At which biaxial strain in the (001) plane does the volume per atom of CaMgZn2Sn2Se8 (C2) come to 27.950 Å³, within 0.020 Å³? We answer this with PBEsol calculations in VASP. The search is limited to the settings 0, +0.5, +1 and +1.5 %.

A run at 0 % comes first. It returns 27.823 Å³. The value so far is too low. We know that stretching a crystal usually gives it more volume. The next setting is therefore +0.5 %. It gives 27.961 Å³. This matches the target of 27.950 Å³ within the tolerance. The search ends after two runs. Between the runs, the value would be exactly 27.950 Å³ near +0.460 %.